Target effective hole mass search in crystals of space group Cmm2

Goal: among 13 crystals of space group Cmm2, find one with an effective hole mass of 1.4 mₑ within 0.1 mₑ. Each candidate is calculated in turn with PBE using VASP. Earlier calculations give the band gap of each candidate:

```
candidate,band gap (eV)
Zr2TiSiO8,2.15
MgZn2CdTe2Se2,0.87
ZrHfSi2O8,2.88
ZrHfSn2O8,2.42
SrZrAg2Te4,1.05
Zr2SiGeO8,2.47
ScAlGa2N4,1.41
VCu3Se2S2,0.86
ZrHf2Pb3O9,2.25
ZrHfGe2O8,2.31
MgZn2CdSe2S2,1.43
Zn3CdTeSe2S,0.79
Al3InSb2As2,0.43
```

Earlier results for crystals of space group Cmm2 show that those with a larger band gap mostly have a larger effective hole mass. This guides the choice. A first calculation, for MgZn2CdTe2Se2, returns 0.2 mₑ. Too low. Turning to a larger band gap, the next candidate is Zr2TiSiO8 (2.15 eV), which gives 2.5 mₑ. From the last two results, a straight line points to a band gap near 1.54 eV. Running MgZn2CdSe2S2, at 1.43 eV, gives 0.4 mₑ. After three runs, the search ends with no crystal found. The rule behind the search, together with the results obtained, places the wanted band gap between 1.43 eV and 2.15 eV. None of the remaining untried candidates lies there. Closest: MgZn2CdSe2S2, with 0.4 mₑ.